### Finding a suitable band gap among crystals that contain yttrium

Which of 11 crystals that contain yttrium has a band gap of 4.37 eV, within 0.20 eV? The band gap was calculated for one candidate at a time with rSCAN in GPAW. The following table lists the mean nearest-neighbour distance of each candidate, taken from earlier calculations.

| candidate | mean nearest-neighbour distance (Å) |
|---|---|
| YInSi2O7 (C2) | 1.73 |
| YAlN2 (P4/mmm) | 2.28 |
| YCu (CsCl type) | 3.00 |
| LuYF6 (Fm-3m) | 2.14 |
| YS (rock salt) | 2.76 |
| YN (rock salt) | 2.44 |
| YB2 (P6/mmm) | 2.17 |
| YMg (CsCl type) | 3.30 |
| YBi (rock salt) | 3.16 |
| YGaO3 (P6_3/mmc) | 2.00 |
| YScSi2O7 (C2) | 1.73 |

Among crystals that contain yttrium, a larger mean nearest-neighbour distance has in earlier results mostly gone together with a smaller band gap, and the search makes use of this. The value obtained for YB2, the starting candidate, is 0.00 eV. The value lies below the target. YInSi2O7, whose mean nearest-neighbour distance is smaller at 1.73 Å, is therefore calculated next and gives 4.40 eV. This crystal meets the target within the tolerance and is the one sought.